Calculations at the PBE+D3(BJ) level in Quantum ESPRESSO are used here to find at which biaxial strain in the (0001) plane the mean nearest-neighbour distance of SiGeN2 (R3m) equals 1.8267 Å, within 0.0010 Å. At present, the calculations can be carried out at -2, -1, 0, +1 and +2 % only.

Starting at 0 %, the calculation gives 1.8203 Å. At present the value is too low. Physics tells us that stretching a crystal usually moves its atoms apart, so +2 % comes next. Its result is 1.8339 Å. Following a linear estimate from the last two results, the target lies near +0.9 %, so the next run is at +1 %. It gives 1.8271 Å. With this result inside the tolerance, no further runs are needed.